**Finding the biaxial strain in the (001) plane that gives Cu2B2SeS3 (C2) the wanted density**

At which biaxial strain in the (001) plane does the density of Cu2B2SeS3 (C2) reach 4.59 g/cm³, within 0.01 g/cm³? To answer this, we ran r2SCAN calculations in the unnamed code. The available runs cover -2, -1, 0, +1 and +2 %, and nothing in between or beyond.

Starting at -1 %, we get 4.62 g/cm³. The value so far is too high. Since stretching a crystal usually lowers its density, the next setting to try is +1 %, which gives 4.51 g/cm³.

From the last two runs, a linear estimate gives roughly -0.5 %. The next run is at 0 %, the nearest available, and gives 4.57 g/cm³. No setting hits the target of 4.59 g/cm³. The results for -1 % and 0 %, which are neighbours, lie on either side of it, but neither is within the tolerance. The closer of the two is 0 %, with 4.57 g/cm³. A straight line between the two results reaches the target at about -0.4 %.